Among 12 films that contain gallium, we look for an ionisation energy of 5.36 eV within 0.05 eV, calculating one candidate after another with PBEsol in the unnamed plane-wave code.

Known values of the mean nearest-neighbour distance, from earlier calculations, are as follows:

<table>
<tr><th>candidate</th><th>crystal structure</th><th>film</th><th>mean nearest-neighbour distance (Å)</th></tr>
<tr><td>GaIn3P4(010)</td><td>Cm</td><td>8.2 Å</td><td>2.4338</td></tr>
<tr><td>Ga2InAsP2(010)</td><td>Imm2</td><td>12.0 Å</td><td>2.3977</td></tr>
<tr><td>Ga5InP6(010)</td><td>Cm</td><td>11.7 Å</td><td>2.3525</td></tr>
<tr><td>AgGaS2(110)</td><td>I-42d</td><td>6.0 Å</td><td>2.2811</td></tr>
<tr><td>GaIn3N4(11-20)</td><td>R3m</td><td>5.2 Å</td><td>2.0090</td></tr>
<tr><td>AlGaInSb2P(110)</td><td>C222_1</td><td>5.7 Å</td><td>2.5571</td></tr>
<tr><td>Ga3AlN4(010)</td><td>Cm</td><td>6.3 Å</td><td>1.8574</td></tr>
<tr><td>Al5GaN6(10-10)</td><td>–</td><td>9 Å, Al at the surface</td><td>1.8482</td></tr>
<tr><td>Ga3InSb2AsP(010)</td><td>Cm</td><td>10.5 Å</td><td>2.4673</td></tr>
<tr><td>Ga2In2BiP3(010)</td><td>Cm</td><td>8.2 Å</td><td>2.4435</td></tr>
<tr><td>Ga2In3As3P2(11-20)</td><td>R3m</td><td>8.2 Å</td><td>2.4634</td></tr>
<tr><td>AlGaIn3Sb5(11-20)</td><td>R3m</td><td>9.0 Å</td><td>2.7295</td></tr>
</table>

Among films that contain gallium, a larger mean nearest-neighbour distance has mostly gone with a lower ionisation energy in earlier results, and the search uses this as a guide.

The calculation for Ga2In3As3P2(11-20), the first candidate, yields an ionisation energy of 5.07 eV.

To raise the value, the next candidate has a smaller mean nearest-neighbour distance. This is AgGaS2(110) at 2.2811 Å, giving 6.02 eV.

Linear estimate from the last two results: a mean nearest-neighbour distance of about 2.4078 Å. The nearest remaining candidate, Ga2InAsP2(010) at 2.3977 Å, gives 5.03 eV.

The straight line through the last two results reaches the target at a mean nearest-neighbour distance of about 2.3588 Å. Next is Ga5InP6(010), whose mean nearest-neighbour distance of 2.3525 Å is nearest, and the result is 5.34 eV.

This crystal falls within the tolerance and is therefore the match. The search took four runs.